**Picking a crystal by minimum direct gap among crystals that contain germanium**

We search 9 crystals that contain germanium for a minimum direct gap of 0.56 eV, within 0.05 eV, using LDA calculations in CP2K, one candidate after another. The crystal structures were relaxed beforehand with PBEsol, a different method from the one used for these values.

The mean atomic mass of each candidate is already known and is listed below:

```
candidate	mean atomic mass (u)
SiGe5Sn3C9 (P31m)	47.53
Ge2SnTe2Se (P3m1)	99.69
Ge3TeSeS (Cm)	76.09
TiGeO4 (Pmn2_1)	30.75
CrAg6GeS8 (Pm)	64.27
CsGeBr3 (R3m)	89.05
SiGe (zinc blende)	50.36
Ge2SnN4 (Imma)	45.71
V4Co4SiGe3 (P-43m)	57.12
```

In earlier results for crystals that contain germanium, crystals with a higher mean atomic mass mostly show a smaller minimum direct gap. That is the rule used here to select candidates.

The first candidate is SiGe5Sn3C9, with a minimum direct gap of 1.94 eV. That is too high, so the next candidate should have a higher mean atomic mass: Ge2SnTe2Se, with 99.69 u. It gives 0.37 eV. From a linear estimate based on the last two results, the target lies near a mean atomic mass of 93.38 u. We take CsGeBr3 (89.05 u) and get 0.57 eV. Since the result lies within the tolerance, the search is over and this crystal is the one sought.